Our question: among 11 crystals of four elements, which one has a band gap of 0.42 eV, to within 0.10 eV? Each candidate is calculated separately with PBE+D3 in Quantum ESPRESSO. Before these calculations, the crystal structures had been relaxed with a different method, PBE. Before starting, it helps to list what we already know: the mean atomic mass of every candidate.

| candidate | mean atomic mass (u) |
|---|---|
| Na2CaOF2 (P4/mmm) | 23 |
| Al2Ga2InAs5 (Imm2) | 68 |
| GaIn2Sb2P (Imm2) | 96 |
| Cu2ZnSnS4 (I-42m) | 55 |
| MgIn2SbP (P6_3mc) | 81 |
| LaAl2BiO6 (P4/nbm) | 50 |
| Ca3Ag3BiP2 (P-6) | 79 |
| Al2GaInO6 (R3) | 33 |
| AlGaInAs3 (Imm2) | 73 |
| InGaZnO4 (R3m) | 45 |
| Al2In3BiAs4 (R3m) | 91 |

A useful pattern from earlier results: among crystals of four elements, a higher mean atomic mass mostly comes with a smaller band gap. We will use this as a guide.

Our first calculation is for GaIn2Sb2P, with a result of 0.00 eV.

We are below the target, so we go to Al2In3BiAs4, whose mean atomic mass of 91 u is lower. This gives 0.00 eV.

The result is below the target. Following the rule of thumb, we move to a lower mean atomic mass and choose MgIn2SbP (81 u), which gives 0.00 eV.

Too low. The next candidate should have a lower mean atomic mass, so we take AlGaInAs3, at 73 u, and get 0.26 eV.

From a linear estimate through the last two points, the target lay near a mean atomic mass of 68 u. The nearest candidate left was Al2Ga2InAs5, with 68 u. Its result was 0.41 eV.

This lies within the tolerance, so the search ends with this crystal.